Finding a crystal with a given formation energy among crystals that contain titanium

It was to be found which of 15 crystals that contain titanium reaches a formation energy of -0.5788 eV/atom, within 0.1000 eV/atom. For this, the candidates were calculated one at a time with SevenNet-0, using SevenNet. Listed below is the mean nearest-neighbour distance of each candidate, taken from earlier calculations.

```
candidate    structure  mean nearest-neighbour distance (Å)
Zr2Ti2CrN5        Immm                               2.1747
ZrTi2O6           C222                               1.8405
SrHfTiPbO6         I-4                               2.1316
TiC2O6            C222                               1.4298
TiO2             Fd-3m                               1.8201
Ti2AlCuO6       P4/mmm                               2.0483
TiW2            I4/mmm                               2.7250
ZrHfTi2O8          P-1                               1.9890
TiSi3O8          P-4m2                               1.6392
SrCaTiSnO6        P4mm                               2.0964
Sr2Ti2P2OF2     I4/mmm                               2.3438
TiSiO4          Pmn2_1                               1.8433
Zr2TiNbSi4          Pm                               2.5520
Hf2TiSnC2O2         Pm                               2.1223
Ti2P             P-62m                               2.5236
```

In the search, use was made of earlier results for crystals that contain titanium, which show that a higher formation energy is mostly found together with a larger mean nearest-neighbour distance.

The first candidate taken was ZrHfTi2O8, and its formation energy came out as -3.2381 eV/atom. Too low, so the search moved to a larger mean nearest-neighbour distance, choosing TiW2 at 2.7250 Å. It gave -0.2779 eV/atom. The last two results, joined by a straight line, reach the target at a mean nearest-neighbour distance of about 2.6502 Å. The candidate nearest to this, Zr2TiNbSi4 (2.5520 Å), gave -0.8284 eV/atom. No crystal meeting the criteria was identified in three runs. A mean nearest-neighbour distance in the range 2.5520 Å to 2.7250 Å is indicated by the results and by the rule used for the search, but no candidate that has not yet been tried lies in that range. The best result, -0.8284 eV/atom, was obtained for Zr2TiNbSi4.